For Si3Ge3N8 (P-6), the question is which biaxial strain in the (0001) plane gives a minimum direct gap of 2.441 eV, to within 0.050 eV. It is answered with PBEsol calculations in VASP. The available settings are limited to -3, -1.5, 0, +1.5 and +3 %.

Starting at +1.5 % gives 2.850 eV. This lies above the target, and one point gives no direction. A second run at +3 % returns 2.433 eV. The result is close enough to the target, and no further runs are needed.